Crystals of space group C2/m screened for mean nearest-neighbour distance

I used MACE-MPA-0+D3(BJ) in MACE to find which of 8 crystals of space group C2/m reaches a mean nearest-neighbour distance of 2.34 Å. The tolerance was 0.01 Å, and each run covered one candidate.

The candidates and their known mean atomic mass:

```
candidate   mean atomic mass (u)
La3Sc2N5                   57.67
Y2Sc9GaN12                 34.18
LaTaO4                     63.98
Rb3GaO3                    53.45
InSb2Se4Br                 94.27
YAlO3                      32.78
GeSnF8                     34.33
Mg2GeSnO6                  33.59
```

The choice was guided by earlier results for crystals of space group C2/m. In those, a higher mean atomic mass mostly came with a larger mean nearest-neighbour distance.

I started with GeSnF8, which gives 1.87 Å.

This falls short. La3Sc2N5 has a higher mean atomic mass, 57.67 u, so I tried it next. It gives 2.34 Å.

That settles it, after two runs in total.